# Picking a crystal from crystals that contain tantalum by its effective hole mass

In this example we had 11 crystals that contain tantalum and wanted to find one with an effective hole mass of 1.9 mₑ, within 0.1 mₑ. We calculated the effective hole mass with r2SCAN in VASP 6.6.1, one candidate at a time. For each candidate, the minimum direct gap was available from earlier calculations, and we gathered these values into the table below.

```
candidate              minimum direct gap (eV)
TaPb2BiO6 (C2/m)                          2.54
Ba3SrTa2O9 (P6_3/mmc)                     4.44
TaBiO4 (Cmmm)                             2.11
SrTaNO2 (P4mm)                            1.78
TaSeN (C2/m)                              1.03
TaNbO5 (Pmm2)                             3.01
Li2TaNbO6 (R3)                            4.08
TaAuN2 (R-3m)                             0.60
TaSN (C2/m)                               1.88
Ta2NbTl3B2O12 (Amm2)                      2.60
TaIrGe (half-Heusler)                     2.01
```

We used a trend seen in earlier results for crystals that contain tantalum: those with a larger minimum direct gap mostly had a larger effective hole mass. This guided which candidate we picked.

The search started with SrTaNO2. The calculation gave 0.5 mₑ. This was too low, so next we chose a crystal with a larger minimum direct gap: Li2TaNbO6, whose minimum direct gap is 4.08 eV. It gave 1.9 mₑ. Its result fell within the tolerance of the target, and we ended the search after two runs.